Among 11 crystals that contain nitrogen, one with a density of 10.081 g/cm³ is sought. The tolerance is 0.300 g/cm³. Calculations run one by one with GPAW and PBEsol. For each candidate, the mean atomic mass is known in advance:

| candidate | mean atomic mass (u) |
|---|---|
| ScAlInN3 (P4mm) | 38 |
| ZrSiN2O (Cc) | 33 |
| TaNb3N4 (Pmmm) | 64 |
| AlGa2N3 (P3m1) | 35 |
| Zr2HfTiN4 (I4/mmm) | 58 |
| WN (NiAs type) | 99 |
| InBSbN (Pmm2) | 65 |
| AlIn2N3 (P3m1) | 50 |
| Si3N4 (P6_3/m) | 20 |
| YIn2N3 (Immm) | 60 |
| Sc2AlN3 (I-4m2) | 26 |

This search draws on earlier results for crystals that contain nitrogen. In those, the density was mostly higher when the mean atomic mass was higher. The next candidate is chosen accordingly. The first candidate is YIn2N3. Its density comes out as 7.620 g/cm³. The result falls short. Next comes TaNb3N4, with a higher mean atomic mass of 64 u. The calculation gives 10.235 g/cm³. This crystal meets the target of 10.081 g/cm³. The search ends here.